Screening crystals of space group P6_222 for a prescribed band gap

Calculations with LDA in GPAW 26.7.0 are used to search 8 crystals of space group P6_222 for one with a band gap of 6.2 eV, within 0.2 eV. Only one candidate is calculated at a time. The crystal structures had been relaxed with PBEsol before these calculations were made.

Below, each candidate is listed together with its known mean atomic mass.

| candidate | mean atomic mass (u) |
|---|---|
| SnO2 | 50.2 |
| Mg2Pd | 51.7 |
| Mg2Cu | 37.4 |
| CO2 | 14.7 |
| TaSi2 | 79.0 |
| GeO2 | 34.9 |
| SiO2 | 20.0 |
| WSi2 | 80.0 |

Earlier results for crystals of space group P6_222 show that those with a higher mean atomic mass mostly have a smaller band gap. This is used to guide the choice of the next candidate.

The first candidate is WSi2, and its band gap is found to be 0.0 eV. This is too low, so a crystal with a lower mean atomic mass is taken next: CO2, whose mean atomic mass is 14.7 u. It gives 6.2 eV. The search is concluded here, as this crystal gives the required value.